Adjusting the minimum direct gap of LiHf2BiO6 (C2/m) by varying the biaxial strain in the (001) plane

For LiHf2BiO6 (C2/m), the biaxial strain in the (001) plane is to be found at which the minimum direct gap comes to 3.427 eV ± 0.010 eV. Each setting is calculated with SCAN in VASP 6.6.1. The structures used here had been relaxed beforehand with a different method, PBE. The possible settings for a run are limited to -1.6, -0.8, 0, +0.8 and +1.6 %, so the answer has to be found among these values.

The first run, at 0 %, gives 3.407 eV.

The value is too low so far. To learn how it responds, the next run is at +0.8 %, giving 3.459 eV. No available setting meets the target. The neighbouring settings 0 % and +0.8 % give results on either side of 3.427 eV, yet both fall outside the tolerance. Of the two, 0 % comes closest at 3.407 eV, and linear interpolation places the target at about +0.31 %.